Calculations with PBEsol in VASP locate the biaxial strain in the (001) plane that brings the density of ZrTaNb2N4 (Pmm2) to 10.151 g/cm³, within 0.030 g/cm³. The runs are restricted to -3, -2, -1 and 0 %.

At −2 % the result is 10.208 g/cm³. The value so far is too high. Since stretching a crystal usually lowers its density, the next run uses 0 %, which gives 9.937 g/cm³.

With the target bracketed by −2 % and 0 %, a run at −1 % yields 10.070 g/cm³. No available setting reaches the target of 10.151 g/cm³. The neighbouring settings −2 % and −1 % give results on either side of it, but neither lies within the tolerance. The closest is −2 %, with 10.208 g/cm³, and a straight line between the two results reaches the target at about −1.6 %.

The runs are tabulated below in order of execution.

```
strain (%),density (g/cm³)
-2,10.208
0,9.937
-1,10.070
```